Which of 12 crystals of space group C2/m attains a minimum direct gap of 1.1 eV, within a tolerance of 0.1 eV? Candidates are calculated in turn, at the PBE level in VASP 6.6.1.

Previous calculations provide the volume per atom for all of the candidates. These values are given below.

| candidate | volume per atom (Å³) |
|---|---|
| Li2Se3C | 23.5 |
| Mn4HgO8 | 18.6 |
| Bi4PIO4 | 20.6 |
| YScGaN3 | 12.3 |
| Bi4PClO4 | 19.5 |
| Zr3Hf2O10 | 11.1 |
| Mg6ZnCdSe8 | 21.1 |
| Ca4TeCI2 | 30.1 |
| ZnGeO3 | 11.0 |
| Bi4PBrO4 | 19.9 |
| InAlN2 | 11.0 |
| Ga4SnO8 | 12.1 |

Which candidate to try is decided with reference to crystals of space group C2/m, for which earlier work shows that a larger volume per atom is mostly accompanied by a smaller minimum direct gap.

The first candidate is Bi4PClO4, whose minimum direct gap comes out at 0.5 eV. Being too low, the result points towards a smaller volume per atom. The choice falls on Mn4HgO8 (18.6 Å³), which gives 0.3 eV. That Mn4HgO8 moves the result away from the target indicates that the volume per atom is only a partial guide. The search is continued. As the result falls short of the target, the next candidate should have a smaller volume per atom. YScGaN3, with 12.3 Å³, yields 1.2 eV. The target of 1.1 eV is matched to within the tolerance, and the search among the crystals stops here.